**Choosing the pressure that gives BaPbNCl (Pmm2) a target lattice parameter c**

We search for the pressure that gives BaPbNCl (Pmm2) a lattice parameter c of 4.8052 Å within 0.0100 Å. The lattice parameter c is calculated with r2SCAN in the unnamed code. Only the settings 0, 1.5, 3, 4.5 and 6 GPa are available for calculation.

A first calculation at 0 GPa gives 5.0631 Å. The last result was too high. The relevant physical fact is that pressure usually shortens the lattice parameters. Accordingly, 3 GPa was chosen next. This run gave 4.9114 Å.

The last two runs, joined by a straight line, point to about 5.1 GPa. The closest available setting, 4.5 GPa, gives 4.8534 Å. A linear estimate gives about 5.7 GPa. The nearest setting that can be used is 6 GPa. It gives 4.8030 Å. This result matches the target of 4.8052 Å within the tolerance. The search ends here, after four runs.